### Finding the biaxial strain in its plane that gives Hg6TeSe2S3 (single layer) a target minimum direct gap

At which biaxial strain in its plane does the minimum direct gap of Hg6TeSe2S3 (single layer) reach 0.436 eV, within 0.006 eV? I answer this with LDA calculations in GPAW 26.7.0. The crystal structures had been relaxed with r2SCAN before these calculations. I can give results for 0, +0.8, +1.6 and +2.4 % only, since these are the settings at which runs are possible.

Starting at +0.8 %, I get 0.357 eV. That is too low, and from one run I cannot tell which way to go, so I make a second run at +2.4 %. It gives 0.436 eV. It meets the target of 0.436 eV within the tolerance, so I made no further runs.